Runs with PBEsol in VASP 6.6.1 determine at which strain along [110] under uniaxial stress the mean nearest-neighbour distance of AlGaW6 (Pm-3) comes to 2.5492 Å, within 0.0005 Å. The settings open to calculation are -2.4, -1.2, 0, +1.2 and +2.4 %, and no others.

At -1.2 % the result is 2.5387 Å. The value so far is too low. Since stretching a crystal usually moves its atoms apart, the next run uses 0 %, which gives 2.5481 Å. The step moved toward the target but fell short. At +1.2 % the result is 2.5494 Å. This is within the tolerance. The search is complete after three runs. An interpolation between runs gives about +1.02 % for exactly 2.5492 Å.